Using PET-OMat-S in UPET, we calculate the density of 10 crystals that contain silicon one at a time until one reaches 7.2 g/cm³, within 0.2 g/cm³.

The table below lists the mean atomic mass of each candidate, which is already known.

```json
[
  {"candidate": "Co2Ni3Si10", "structure": "I4/mmm", "mean atomic mass (u)": 38.32},
  {"candidate": "NbMo3Si3Ge", "structure": "Pm", "mean atomic mass (u)": 67.21},
  {"candidate": "GdRu2Si2", "structure": "I4/mmm", "mean atomic mass (u)": 83.11},
  {"candidate": "VCoPt2Si4", "structure": "Pm", "mean atomic mass (u)": 76.55},
  {"candidate": "Mg2Zn2Si4P3N5", "structure": "P1", "mean atomic mass (u)": 28.42},
  {"candidate": "Si7Ge2Pb", "structure": "R3m", "mean atomic mass (u)": 54.91},
  {"candidate": "CoPd2Si6", "structure": "Immm", "mean atomic mass (u)": 48.92},
  {"candidate": "Ti4Nb4Si5Ge3", "structure": "Pm", "mean atomic mass (u)": 57.59},
  {"candidate": "Si7C3", "structure": "Imm2", "mean atomic mass (u)": 23.26},
  {"candidate": "HfNbSiGe", "structure": "Pmmm", "mean atomic mass (u)": 93.03}
]
```

The choice of candidates is guided by earlier results for crystals that contain silicon, in which a higher mean atomic mass usually came with a higher density.

The first candidate is GdRu2Si2, and its density comes out as 8.1 g/cm³.

Being above the target, this result leads us to VCoPt2Si4, which has a lower mean atomic mass of 76.55 u. The calculation returns 9.0 g/cm³.

Contrary to the expected tendency, VCoPt2Si4 lies further from the target. The mean atomic mass alone does not decide the outcome, and we continue. Since the value is too high, we move to a crystal with a lower mean atomic mass, namely Ti4Nb4Si5Ge3 at 57.59 u. Its result is 6.0 g/cm³.

Drawing a straight line through the two most recent results, the target corresponds to a mean atomic mass of roughly 65.17 u. Of the candidates left, NbMo3Si3Ge (67.21 u) is nearest, and its result is 7.2 g/cm³.

With 7.2 g/cm³, NbMo3Si3Ge meets the target of 7.2 g/cm³, and the search ends after four runs.